Biaxial strain in the (0001) plane required for a given strain normal to the plane in MoN (P6_3mc)

Target: strain normal to the plane of MoN (P6_3mc) equal to 0.9 %, within 0.1 %. The biaxial strain in the (0001) plane needed is found from PBEsol calculations in Quantum ESPRESSO 7.5. Only the settings -1.5, -0.75, +0.75 and +1.5 % are available for calculation.

A first run at −0.75 % gives 0.4 %.

The value so far is too low. Since a crystal that is stretched in a plane usually gets thinner across it, the next setting was taken on the side this indicates: −1.5 %, which gave 0.9 %.

This falls within the tolerance, so no further settings were tried.